## Selecting a crystal by effective hole mass among crystals that contain indium

Target: an effective hole mass of 0.333 mₑ within 0.007 mₑ. Candidates: 13 crystals that contain indium. Calculations: r2SCAN+D3(BJ), VASP, one at a time. All structures were first relaxed with PBE+D3(BJ). Values of band gap from earlier calculations are as follows.

```
candidate           band gap (eV)
Ga3InSeS3 (P3m1)             1.56
Ga3InSe3S (P3m1)             1.23
InTe (R3m)                   0.53
In4Te2SeS (Cm)               0.50
GaInS2 (R3m)                 1.37
In4Se3S (R3m)                0.62
AlGaIn2Te2Se2 (Pm)           0.64
GaIn3Se2S2 (P3m1)            0.85
Al2Ga5InTe8 (P3m1)           0.43
In2SeS (P-1)                 1.06
GaInSe2 (P-6m2)              0.90
GaInSe2 (P-3m1)              0.86
GaInSeS (Cm)                 1.41
```

Earlier results for crystals that contain indium show that those with a larger band gap mostly have a larger effective hole mass. This guides the choice among the candidates.

First candidate: Al2Ga5InTe8, with an effective hole mass of 0.249 mₑ. Too low. Next candidate, larger in band gap: GaIn3Se2S2 (0.85 eV), with 0.304 mₑ. A straight line through the last two results puts the target at a band gap of about 1.07 eV. Nearest among those left: In2SeS (1.06 eV), which gives 0.338 mₑ. This crystal is the one sought, and the search ends.